Problem: at which biaxial strain in the (100) plane does the band gap of Al3B5N8 (C2) reach 2.876 eV, within 0.009 eV? Calculations with rev-vdW-DF2 in VASP answer this. Runs can be carried out at -1.5, 0, +1.5 and +3 % and at no other setting.

Starting at +1.5 % gives 2.920 eV. Too high, direction unknown. Second run at 0 %: 2.990 eV.

A straight line through the last two runs reaches the target at about +2.4 %. The nearest available setting is +3 %, which gives 2.870 eV. This meets the target 2.876 eV within the tolerance. The search ends, having taken three runs.